## Exercise: tuning the lattice parameter c of MnNiAsBr (P3m1) through the pressure

The task is to find the pressure that brings the lattice parameter c of MnNiAsBr (P3m1) to 6.04 Å, within 0.01 Å. Each run is a calculation with PBEsol in VASP. Only the settings 0, 4, 8, 12 and 16 GPa are available for the calculations.

Start with a run at 16 GPa. This gives 5.89 Å. Physics helps here: pressure usually shortens the lattice parameters. The current value is too low. So we move to 8 GPa. Its result is 5.98 Å. A straight line through the last two runs reaches the target at about 2.7 GPa. The nearest available setting is 4 GPa. It gives 6.04 Å. That is close enough to 6.04 Å. No further run is needed.

The table below lists all runs described above. They appear in the order in which they were made.

| pressure (GPa) | c (Å) |
|---|---|
| 16 | 5.89 |
| 8 | 5.98 |
| 4 | 6.04 |